# Cr (bcc): adjusting the share of Cr replaced by Mo to match a given longitudinal speed of sound

We want the share of Cr replaced by Mo that brings the longitudinal speed of sound of Cr (bcc) to 6.17 km/s, with a tolerance of 0.04 km/s. To find it, we run calculations with PET-OMAD-S in UPET 0.3.1 at several settings. The available settings are limited to 0, 25, 50, 75 and 100 %.

The first run, at 25 %, gives 6.61 km/s. Since the result is too high and one point says nothing about the trend, we also try 0 %. This gives 6.90 km/s.

That moved us away from the target. We turn around and run 50 %, which gives 6.38 km/s. A straight line through the last two runs reaches the target at about 70 %. The nearest available setting is 75 %, and it gives 6.16 km/s. That is close enough to the target of 6.17 km/s, and we can stop.